The question to be answered is at which biaxial strain in the (010) plane the volume per atom of W3MoSi7Ge (Amm2) reaches 14.162 Å³, within 0.060 Å³. It is answered by calculations with PET-OMat-S in UPET 0.3.1. Calculations can be carried out at the following settings only: -3, -1.5, 0, +1.5 and +3 %.

The search is begun at 0 %, where 13.864 Å³ is found. The next setting is fixed by the observation that stretching a crystal usually gives it more volume. As the present value is too low, the run is made at +1.5 %. It gives 14.135 Å³. The result agrees with the target within the tolerance, so the search is stopped after two runs.